We want to find, among 11 oxygen-doped crystals, one with a substitution energy of -0.960 eV, give or take 0.080 eV. Candidates are calculated one after another with PBE in VASP.

Earlier calculations provide the distance to the site's neighbours for every candidate, shown here.

<table>
<tr><th>candidate</th><th>crystal structure</th><th>defect</th><th>mean distance to neighbours (Å)</th></tr>
<tr><td>V3CN2</td><td>P-3m1</td><td>O-doped, cell of 24 atoms</td><td>2.2054</td></tr>
<tr><td>TaMoN2</td><td>P6_3/mmc</td><td>O-doped, cell of 32 atoms</td><td>2.2869</td></tr>
<tr><td>GaN</td><td>zinc blende</td><td>O-doped, cell of 32 atoms</td><td>2.0583</td></tr>
<tr><td>Ga5InN6</td><td>P3m1</td><td>O-doped, cell of 36 atoms</td><td>2.0832</td></tr>
<tr><td>YB2C2</td><td>P4/mbm</td><td>O-doped, cell of 30 atoms</td><td>1.9204</td></tr>
<tr><td>HfTi4N5</td><td>C2/m</td><td>O-doped, cell of 30 atoms</td><td>2.2657</td></tr>
<tr><td>Ta2AlMoN2</td><td>P4mm</td><td>O-doped, cell of 24 atoms</td><td>2.3030</td></tr>
<tr><td>YAlInN3</td><td>P3m1</td><td>O-doped, cell of 24 atoms</td><td>2.3398</td></tr>
<tr><td>Sc2InN3</td><td>P-3m1</td><td>O-doped, cell of 24 atoms</td><td>2.3463</td></tr>
<tr><td>TaNbN</td><td>P31m</td><td>O-doped, cell of 27 atoms</td><td>2.1841</td></tr>
<tr><td>Sn3N4</td><td>P6_3/m</td><td>O-doped, cell of 28 atoms</td><td>2.1578</td></tr>
</table>

In earlier work on oxygen-doped crystals, the substitution energy has generally been lower where the distance to the site's neighbours is larger, so we pick candidates with that in mind.

We start with O-doped YAlInN3, which gives -2.123 eV.

The result is too low. Choosing a smaller distance to the site's neighbours, we take O-doped V3CN2, whose distance to the site's neighbours is 2.2054 Å, and get -2.793 eV.

For O-doped V3CN2, the result moves away from the target, which the rule of thumb did not lead us to expect. Other factors besides the distance to the site's neighbours must play a part, so the search goes on. Since the value is too low, a crystal with a smaller distance to the site's neighbours comes next. That is O-doped YB2C2, at 1.9204 Å, and it yields 1.100 eV.

The linear estimate from the last two results is a distance to the site's neighbours of about 2.0712 Å. The closest remaining candidate is O-doped Ga5InN6, at 2.0832 Å, which gives -1.241 eV.

From a straight line through the last two results, the distance to the site's neighbours we want is about 2.0637 Å. The nearest remaining candidate is O-doped GaN (2.0583 Å), giving -0.972 eV.

This is the crystal in question, found after five runs.